Using VASP 6.6.1 with r2SCAN, we calculate the volume per atom of one candidate at a time until one of the 12 crystals that contain gallium comes within 0.60 Å³ of 10.13 Å³.

We do know one thing in advance: the mean atomic mass of each candidate, listed below.

| candidate | mean atomic mass (u) |
|---|---|
| AlGa3As3P (Amm2) | 61.49 |
| LaGa6 (Pm-3m) | 79.61 |
| V4GaTe8 (F-43m) | 99.56 |
| GaSbO4 (C2/m) | 42.58 |
| GaAsS4 (I-4) | 45.48 |
| GaHg (Aem2) | 135.16 |
| BeGa2P2S (P-6m2) | 40.41 |
| AlGa3PN3 (Pm) | 38.64 |
| Ga6Cu2AsP3Te4 (Fmm2) | 76.48 |
| Ga5B2N7 (R3m) | 33.45 |
| GaB2SbAs2 (I-4m2) | 60.49 |
| Ga3InAsN3 (Amm2) | 55.12 |

The search is guided by a trend seen in earlier results for crystals that contain gallium, where a higher mean atomic mass mostly goes with a larger volume per atom.

1. We start with GaSbO4. Its volume per atom is 12.45 Å³.
2. The result is above the target, so the next candidate should have a lower mean atomic mass. We take Ga5B2N7, whose mean atomic mass is 33.45 u, and get 9.88 Å³.

That is within the tolerance, so this crystal is the one we wanted.